The task is to find, among 12 crystals that contain phosphorus, one with a density of 3.64 g/cm³ to within 0.10 g/cm³. Candidates are calculated one by one with r2SCAN in VASP.

The known mean atomic masses of the candidates are as follows.

```
candidate,structure,mean atomic mass (u)
AlGa2P3,P3m1,43
AlGa2PN2,I-4m2,38
NaCaP,P-62m,31
Cs2AuPI6,P4/mmm,126
Sr2ZrHfP4,Cmmm,71
Ga5SbAsP3,R3m,64
Al12Sb2AsP9,Cm,38
Al4Ga2As3P3,Pm,47
In4SbP2N,R3m,82
Sr3P2O8,R-3m,35
Pd2Sb2PBr,P2_1,95
Al2GaP3,I-4m2,36
```

In earlier results for crystals that contain phosphorus, those with a higher mean atomic mass have mostly shown a higher density. The search makes use of this. The first candidate is Cs2AuPI6, with a density of 5.35 g/cm³. With the result above the target, Pd2Sb2PBr follows, having a mean atomic mass of 95 u, which is lower. Its result is 7.33 g/cm³. With Pd2Sb2PBr, the search moves away from the target despite the rule of thumb, indicating that more than the mean atomic mass matters. With the result above the target, NaCaP follows, having a mean atomic mass of 31 u, which is lower. Its result is 2.30 g/cm³. A linear estimate from the last two results places the target near a mean atomic mass of 48 u. The closest remaining candidate is Al4Ga2As3P3, at 47 u, which yields 3.62 g/cm³. With the target of 3.64 g/cm³ met within the tolerance, the search ends here, after four runs, with this crystal.